Take 13 films with (010) faces. We look for an ionisation energy of 5.455 eV, with a tolerance of 0.200 eV. We calculate one crystal after another with PBEsol in Quantum ESPRESSO.

From earlier calculations, we already know the mean nearest-neighbour distance of each candidate. Here they are.

```
candidate        crystal structure    film  mean nearest-neighbour distance (Å)
Zn2Cd3S5(010)                   Cm   7.9 Å                               2.3566
TaCrO4(010)                   Cmmm   6.6 Å                               1.9168
Mg3ZnO4(010)                  C2/m   6.0 Å                               1.9931
AlGaBP3(010)                  Imm2   3.6 Å                               2.1008
YSc2N3(010)                   Immm   9.3 Å                               2.2144
Al2GaInN4(010)                  Cm   8.1 Å                               1.8905
GaIn2AsP2(010)                Imm2   6.1 Å                               2.4515
Al2GaN3(010)                  Imm2  18.7 Å                               1.8804
Al3Ga2InN6(010)                 Cm   4.8 Å                               1.8544
CaCdS2O8(010)                 Amm2   6.9 Å                               1.6181
YScIn2N4(010)                 C2/m   6.7 Å                               2.1515
BaSr4O5(010)                  Immm   5.2 Å                               2.4158
YTaO4(010)                    P2/c  10.8 Å                               1.9585
```

Earlier results for films with (010) faces show a trend. Those with a larger mean nearest-neighbour distance mostly have a lower ionisation energy. We use this to guide the choice.

First up is CaCdS2O8(010), which gives 7.605 eV.

Above target. We go to Mg3ZnO4(010), with its larger mean nearest-neighbour distance of 1.9931 Å, and get 4.834 eV.

Use the last two results for a linear estimate. It gives a mean nearest-neighbour distance near 1.9091 Å. The best match left is TaCrO4(010), at 1.9168 Å, which gives 5.043 eV.

A linear estimate from the last two points says the mean nearest-neighbour distance should be about 1.7664 Å. The closest remaining candidate is Al3Ga2InN6(010), with 1.8544 Å. Its result is 5.706 eV.

The last two results define a straight line. That line reaches the target near a mean nearest-neighbour distance of 1.8780 Å. So we take Al2GaN3(010), at 1.8804 Å, and get 5.690 eV.

That is too high. So we want a crystal whose mean nearest-neighbour distance is larger. We take Al2GaInN4(010), with a mean nearest-neighbour distance of 1.8905 Å. It gives 5.529 eV.

This is close enough to 5.455 eV. So this crystal is the one we wanted.